Zr3N2O3 (Cmcm) and the strain along [001] under uniaxial stress needed for a target transverse strain

We look for the strain along [001] under uniaxial stress that brings the transverse strain of Zr3N2O3 (Cmcm) to −0.13 %, within 0.02 %, using PBEsol calculations in Quantum ESPRESSO. Each candidate setting must come from this list: -1, -0.5, +0.5 and +1 %.

Starting at +1 %, we get −0.24 %. The value so far is too low. Since a crystal that is stretched in one direction usually shrinks across it, the next run moves to +0.5 %, which gives −0.12 %. That meets the target of −0.13 % within the tolerance, so no further runs are needed. Interpolating between the runs, exactly −0.13 % would fall at about +0.542 %.